Question: which of 11 crystals that contain vanadium reaches a maximum lasting d-shell moment of 0.19 μB, within 0.04 μB? I answer it one calculation at a time, with PBEsol+DMFT in w2dynamics 1.1.5 on the bands of Quantum ESPRESSO 7.5. All structures had been relaxed with r2SCAN first. The calculations assume a paramagnet at 600 K.

The maximum instantaneous d-shell moment of every candidate is already known from earlier calculations. I list them here.

\begin{tabular}{lr}
\hline
candidate & max. instantaneous moment of a d shell (μB) \\
\hline
TaV (P4/nmm) & 1.914 \\
TaV (CsCl type) & 1.917 \\
TiVAs (P4/nmm) & 1.954 \\
V2C (CdI2 type) & 1.770 \\
Ti5V3O16 (P1) & 1.564 \\
VPt (CsCl type) & 2.435 \\
TiVN (P4/nmm) & 1.853 \\
TiVGe (P4/nmm) & 1.848 \\
VC (rock salt) & 1.723 \\
Nb2V (I4/mmm) & 1.916 \\
TaVB2 (Amm2) & 1.752 \\
\hline
\end{tabular}

Earlier results for crystals that contain vanadium show that those with a larger maximum instantaneous d-shell moment mostly have a larger maximum lasting d-shell moment. I use this to choose candidates.

1. Starting with VPt: 1.70 μB.
2. Too high. Moving to a smaller maximum instantaneous d-shell moment, the next choice is V2C (1.770 μB), which yields 0.10 μB.
3. A straight line through the last two results puts the target at a maximum instantaneous d-shell moment of about 1.807 μB. Of those left, TiVGe comes nearest, at 1.848 μB. It gives 0.15 μB.

So this is the one, and I stop here.